The task is to find a crystal with a volume per atom of 11.640 Å³, within 0.800 Å³, among 13 crystals of three elements. Each candidate is calculated separately with PBEsol in VASP 6.6.1. We know the mean atomic mass of all candidates beforehand. It is given in the table.

```
candidate,mean atomic mass (u)
RuWMo2 (Heusler),119
In4Sb3As (Amm2),112
Sb4S5O5 (P-1),52
MgZn3Te4 (P3m1),91
Ti2MnCo (P4/mmm),52
CoAuSn2 (Pmma),123
MgZn5O6 (P31m),37
Cu2AgPt (I-4m2),108
AuRhGe2 (Pmn2_1),111
AuHO2 (Pa-3),57
Cd2Os2O7 (Fd-3m),65
CrSiO4 (Cmmm),24
Nb2AlN (R-3m),57
```

Among crystals of three elements, a higher mean atomic mass has mostly gone with a larger volume per atom in earlier results. The search uses this to choose among the candidates.

The first candidate is Ti2MnCo. Its volume per atom comes out as 12.559 Å³. Since the value is too high, the next candidate should have a lower mean atomic mass. For MgZn5O6 (37 u), the result is 11.857 Å³. This value is close enough to the target of 11.640 Å³. The search among the crystals ends here.